This section describes a search for the biaxial strain in the (001) plane that brings the minimum direct gap of AlAs (zinc blende) to 2.866 eV, within 0.007 eV. All runs use HSE06@PBE in GPAW. Prior to these calculations, all structures were relaxed with PBEsol. Calculations are available only at the following settings: -3, -2, -1 and 0 %.

The first run, at -3 %, gives 2.906 eV. With the first run placed at the limit of the range and its value above the target, the choice of direction is fixed. The workflow proceeds to -1 %, for which the result is 2.823 eV.

A straight line through the last two runs reaches the target at about -2.0 %. The nearest available setting is -2 %, which gives 2.868 eV. As this lies within the tolerance, the search terminates here.